To find the biaxial strain in the (001) plane that brings the volume per atom of AlGa2InPN3 (Pm) to 14.790 Å³ (within 0.030 Å³), I ran a series of RPBE calculations with VASP 6.6.1. For this one, runs can be done at -3, -2, -1 and 0 % and nowhere in between.

Starting at 0 %, the run gives 14.967 Å³. The value so far is too high. Since stretching a crystal usually gives it more volume, the next setting to try is -1 %, and that gives 14.771 Å³. The result is within the tolerance around the target, which ends the search after two runs. Between the runs, 14.790 Å³ itself would be hit at around -0.90 %.